It was to be determined at which biaxial strain in the (10-10) plane the volume per atom of CrW2MoN4 (P3m1) comes to 10.19 Å³ within 0.01 Å³. Calculations were performed with SevenNet 0.13.0 at the SevenNet-0 level. No runs can be carried out except at -1, 0, +1 and +2 %.

A first calculation was made at +1 %, yielding 10.09 Å³. So far the result is too low. It is known that stretching a crystal usually gives it more volume. Accordingly, +2 % is chosen as the next setting, and 10.19 Å³ is obtained. This lies within the tolerance, and the search is ended.